The task is to find the pressure that brings the bulk modulus of BaMoO4 (I4_1/a) to 109.99 GPa, within 2.00 GPa. Each run uses PBEsol in VASP. Runs are possible at 0, 3, 6 and 12 GPa only.

The first run, at 0 GPa, gives 63.43 GPa.

The opening run takes the outermost setting and falls short of the target. No setting lies further out, so the next candidate is 3 GPa. It gives 77.53 GPa.

A straight line through the two latest results meets the target near 9.9 GPa. The closest available setting is 12 GPa, which gives 110.81 GPa.

The value falls within the tolerance of the target, which ends the search.

The following table gives all runs in the order in which they were made.

| pressure (GPa) | bulk modulus (GPa) |
|---|---|
| 0 | 63.43 |
| 3 | 77.53 |
| 12 | 110.81 |